Sought: one of 14 crystals that contain carbon with a net spin moment per atom of 1.11 μB, within 0.05 μB. Candidates are calculated one at a time with r2SCAN in VASP. All calculations used structures relaxed earlier with PBEsol.

The table gives the density of states near the Fermi level of every candidate from earlier calculations.

| candidate | structure | DOS within 0.2 eV of the Fermi level (states/eV per atom) |
|---|---|---|
| Zn2Fe3Co3C2 | P4mm | 0.65 |
| VC | WC type | 0.36 |
| Mn3AlC | Pm-3m | 0.72 |
| Mn3InC | Pm-3m | 0.51 |
| Cd2Fe3Co3C2 | P4mm | 0.70 |
| Mn3GeC | Pm-3m | 0.94 |
| Nb2CrCN2 | Imm2 | 0.40 |
| Mn3C4 | Immm | 0.50 |
| Mn3GaC | Pm-3m | 0.72 |
| GaFe3C | Pm-3m | 0.81 |
| MnCrB7C | Pm | 0.26 |
| FeCuBC | Amm2 | 0.45 |
| Mn6SiSnC2 | P4/mmm | 0.79 |
| TiCrCN | R3m | 0.40 |

Among crystals that contain carbon, those with a higher density of states near the Fermi level have mostly had a larger net spin moment per atom in earlier results, and the search uses this.

For Mn3GaC, the first candidate, the net spin moment per atom is 1.60 μB.

Too high. Next is a crystal with a lower density of states near the Fermi level: Mn3InC, at 0.51 states/eV per atom. It gives 1.74 μB.

Contrary to the rule of thumb, the result for Mn3InC moved away from the target, which shows that density of states near the Fermi level is not all that counts. Since the result is above the target, we turn to a crystal with a lower density of states near the Fermi level, namely MnCrB7C (0.26 states/eV per atom). It gives 0.07 μB.

The value falls short of the target, so the next candidate has a higher density of states near the Fermi level. FeCuBC, at 0.45 states/eV per atom, gives 0.49 μB.

The value lies below the target, so Mn3C4 is chosen for its higher density of states near the Fermi level, 0.50 states/eV per atom. It yields 1.11 μB.

This meets the target within the tolerance, so the search ends here with this crystal.